We look for the pressure at which the volume per atom of Nb4VSe8 (P6_3/mmc) equals 19.8 Å³, allowing a tolerance of 0.1 Å³. The answer comes from calculations with r2SCAN in the unnamed plane-wave code. Calculations are available only at the following settings: 0, 2, 4 and 8 GPa.

The search starts at 0 GPa, and the value there is 20.8 Å³. The value so far is too high. Since pressure lowers the volume per atom, the next setting to try is 4 GPa, which gives 19.8 Å³. Since this lies within the tolerance, the search is finished.